We screen 9 crystals that contain chlorine for a band gap of 3.2 eV, with a tolerance of 0.2 eV. Each calculation uses HSE06 in VASP and treats a single candidate. Structural relaxation preceded these calculations and used PBEsol.

For guidance, the known mean atomic mass of each candidate appears below.

```
candidate              mean atomic mass (u)
LiScNCl (R3m)                         25.34
Cs2Pb2Br3Cl3 (P-4m2)                 102.63
Cs2KLiCl4 (P4mm)                      56.71
Li2BrCl (P3m1)                        32.31
Cs2SnPbBrCl5 (P4/mmm)                 84.89
Na4Br3Cl (Pm-3m)                      45.89
BaSrSbCl (P4/mmm)                     95.54
Cs2TiBr3Cl3 (R3m)                     73.31
Cs2AlInBrCl5 (I4mm)                   66.48
```

Among crystals that contain chlorine, those with a higher mean atomic mass mostly have a smaller band gap, according to earlier results. The search uses this trend.

We compute Li2BrCl first and obtain 6.4 eV. This exceeds the target. The next candidate has a higher mean atomic mass. We choose Cs2TiBr3Cl3, with 73.31 u, which yields 2.8 eV. We draw a straight line through the last two results. It places the target near a mean atomic mass of 68.75 u. The nearest remaining candidate, Cs2AlInBrCl5 at 66.48 u, gives 3.3 eV. The target is met by Cs2AlInBrCl5, with 3.3 eV. The search used three runs in total.